### Searching crystals that contain molybdenum for a target Fermi velocity

Among 13 crystals that contain molybdenum, the workflow searches for one with a Fermi velocity of 4.343 ×10⁵ m/s within 0.200 ×10⁵ m/s. The Fermi velocity is obtained from r2SCAN calculations in VASP 6.6.1, one candidate at a time. The calculations start from structures that were relaxed earlier with PBE. The search is guided by the mean atomic mass, which is known for each candidate and listed here.

| candidate | mean atomic mass (u) |
|---|---|
| VMoN2 (P-3m1) | 43.7 |
| CrMoC2 (R-3m) | 43.0 |
| NiMoSi (half-Heusler) | 60.9 |
| W3Mo (R-3m) | 161.9 |
| VMoN2 (P-6m2) | 43.7 |
| TaMo2 (Fmmm) | 124.3 |
| AgMo3 (Cmmm) | 98.9 |
| ZrMoPBr (Pmm2) | 74.5 |
| IrMo (Pmma) | 144.1 |
| W3Mo (P2/m) | 161.9 |
| ReMo (R-3m) | 141.1 |
| Ti2RuMo (P2/m) | 73.2 |
| RuMoN2 (P-3m1) | 56.3 |

For crystals that contain molybdenum, earlier results indicate that the Fermi velocity is mostly higher where the mean atomic mass is higher. The search uses this to decide which candidate to try.

The first candidate is W3Mo (P2/m), with a calculated Fermi velocity of 7.868 ×10⁵ m/s. Because the value is too high, the search turns to Ti2RuMo, which has a lower mean atomic mass (73.2 u). The calculation gives 3.705 ×10⁵ m/s. The last two results, joined by a straight line, meet the target at a mean atomic mass of about 86.8 u. Of the remaining crystals, AgMo3 (98.9 u) is closest. It gives 5.898 ×10⁵ m/s. By a straight line through the two latest results, the target lies near a mean atomic mass of 80.7 u. So next is ZrMoPBr, at 74.5 u: 4.478 ×10⁵ m/s. The search is complete after four runs, because this crystal matches the target within the tolerance.